## Selecting from crystals of space group P4/mmm that contain iridium by density

The question is which of 10 crystals of space group P4/mmm that contain iridium reaches a density of 11.541 g/cm³, with a tolerance of 0.300 g/cm³. PBE calculations in CP2K 2026.2 test one candidate at a time.

Known for all candidates is the mean atomic mass, listed here:

| candidate | mean atomic mass (u) |
|---|---|
| CaIrSO2 | 59 |
| IrRu | 147 |
| NbIr | 143 |
| Ti4Ni3Ir | 70 |
| TiAgIr2 | 135 |
| Ti4Ag3Ir | 88 |
| VIr | 122 |
| CuIr | 128 |
| NiIr | 125 |
| PdIr | 149 |

Earlier results for crystals of space group P4/mmm that contain iridium show that those with a higher mean atomic mass mostly have a higher density, and this guides the choice.

1. The search starts with CaIrSO2, which gives 6.344 g/cm³.
2. Since the value is too low, Ti4Ag3Ir follows, with its higher mean atomic mass of 88 u. The result is 8.686 g/cm³.
3. The last two results, joined by a straight line, suggest a mean atomic mass of about 123 u. Among the remaining crystals, VIr at 122 u is closest. It gives 14.561 g/cm³.

The results and the rule behind the search point to a mean atomic mass between 88 u and 122 u, and none of the untried candidates lies within that range. Of the crystals computed in three runs, Ti4Ag3Ir came closest, at 8.686 g/cm³.